### Tuning the lattice parameter a of NaSbF6 (Fm-3m) by pressure

Calculations with LDA, done in CP2K 2026.2, are used to find the pressure at which the lattice parameter a of NaSbF6 (Fm-3m) comes to 8.00 Å, within a tolerance of 0.02 Å. For reference, the available settings are 0, 1.5, 3 and 6 GPa, and no others.

A first run is made at 1.5 GPa. The result is 8.09 Å.

So far the result is too high, and pressure usually shortens the lattice parameters. The search therefore continues with 3 GPa, and the value becomes 8.00 Å. This lies within the tolerance, so the search ends after two runs.